Search over pressure for AlRh (CsCl type). Target Fermi velocity: 5.66 ×10⁵ m/s within 0.01 ×10⁵ m/s. Each run is a PBE calculation in ABINIT 10.8.3. The available settings are 0, 2.5, 5 and 7.5 GPa. No others can be run.

Run 1, at 0 GPa: 5.46 ×10⁵ m/s.

An extreme setting was used for the first run. The value it gave was too low. The search can only move one way from there. 5 GPa came next. It gave 5.66 ×10⁵ m/s.

The value is within the tolerance. The target was 5.66 ×10⁵ m/s. Runs made: two runs.